I used PET-OMat-S in UPET 0.3.1 to find which of 11 crystals of the CsCl type reaches a maximum zone-centre phonon frequency without LO shift of 138.95 cm⁻¹. The tolerance was 7.00 cm⁻¹, and each run covered one candidate.

Earlier calculations give the bulk modulus of each candidate. Here they are:

```
candidate  bulk modulus (GPa)
YZn                     55.16
InRh                   143.27
AlNi                   157.63
ZrCu                   114.25
MnFe                   220.75
LaCd                    41.82
MgAu                    80.60
ZnRh                   165.59
ZnAu                   109.06
RuSi                   248.54
AlRu                   194.89
```

I went by a trend seen in earlier results for crystals of the CsCl type. Those with a higher bulk modulus mostly have a higher maximum zone-centre phonon frequency without LO shift. The search began with MgAu. That gives 188.31 cm⁻¹. The value is too high. Next came LaCd, with a lower bulk modulus of 41.82 GPa. That gives 97.34 cm⁻¹. The linear estimate from the last two results points to a bulk modulus near 59.56 GPa. The closest remaining candidate is YZn, with 55.16 GPa. Its result is 137.06 cm⁻¹. That matches the target of 138.95 cm⁻¹. The search ends with this crystal, after three runs.